The question addressed here is which of 14 crystals that contain phosphorus has a band gap of 1.98 eV, within 0.07 eV. The band gap is calculated with G0W0@PBE in ABINIT 10.8.3 for one candidate at a time. The calculations start from crystal structures that had already been relaxed with r2SCAN. The mean atomic mass of each candidate is already known and is listed in the table below.

```
candidate    structure  mean atomic mass (u)
KSnP            P6_3mc                    63
InPO4             Cmmm                    35
Ba2TlPCl2        P-6m2                    97
AlP        zinc blende                    29
AlBP2            P-4m2                    25
BP         zinc blende                    21
KMgP            P4/nmm                    31
AlGa2As2P         P3m1                    58
InP        zinc blende                    73
GaInAsP           Pmm2                    73
In3AsP2           P3m1                    80
Al3AsP2           P3m1                    36
CsKSn2P2          P3m1                    79
Al3SbAsP          P3m1                    51
```

The choice of candidates is guided by earlier results for crystals that contain phosphorus, in which the band gap is mostly smaller where the mean atomic mass is higher.

The search opens with Al3SbAsP, for which the band gap comes to 1.06 eV. This falls short of the target, and the search therefore turns to a crystal with a lower mean atomic mass, namely BP (21 u). Its result is 1.98 eV. This crystal thus meets the target of 1.98 eV, which concludes the search.